Films with (100) faces that contain silicon: a search by work function

We look for a crystal with a work function of 3.967 eV, allowing 0.040 eV. There are 11 candidates, all films with (100) faces that contain silicon. The calculations use PBEsol in VASP 6.6.1, one candidate at a time.

Earlier calculations give the mean nearest-neighbour distance of each candidate. The table lists them.

```
candidate        crystal structure                    film  mean nearest-neighbour distance (Å)
Ti2SiGe3(100)                   C2                   8.6 Å                                 2.57
TaPt4Si2Ge(100)                  –  7 Å, Ta at the surface                                 2.45
CeIr2Si2(100)               I4/mmm                   6.1 Å                                 2.50
CoNiSi4(100)                  C2/m                   6.2 Å                                 2.27
TiSi(100)                     Cmmm                   7.3 Å                                 2.62
TiSi2(100)                    Fddd                   3.6 Å                                 2.45
NiPtSi2(100)                Pmn2_1                   7.0 Å                                 2.30
Ru2SiC(100)                   P2_1                   4.4 Å                                 2.05
TaWSi4(100)                   Cmmm                   9.1 Å                                 2.58
TiPdSi2(100)                Pmn2_1                   5.9 Å                                 2.49
NiRuSi2(100)                  P2_1                   4.6 Å                                 2.31
```

We choose by mean nearest-neighbour distance. For films with (100) faces that contain silicon, a larger mean nearest-neighbour distance has mostly gone with a smaller work function.

1. We begin with NiPtSi2(100) and get 4.926 eV.
2. The value is too high. A larger mean nearest-neighbour distance should help, so we try TiSi(100) (2.62 Å). It gives 3.945 eV.

The result meets 3.967 eV. This is the crystal we sought, found after two runs.